Here we search for the biaxial strain in the (001) plane that gives TaW4Si9Ge (I4mm) a density of 9.707 g/cm³, to within 0.020 g/cm³. The calculations are done with PBE, using VASP. Only the following settings are open to us for calculations: -1, -0.5, 0, +0.5 and +1 %. Any answer must come from one of these.

To start, we run the calculation at 0 %. It gives 9.781 g/cm³.

The value so far is too high. We know that stretching a crystal usually lowers its density, so the next setting should lie on the side this points to. We try +0.5 %, which gives 9.702 g/cm³.

This is within the tolerance, so we stop. In total the search needed two runs.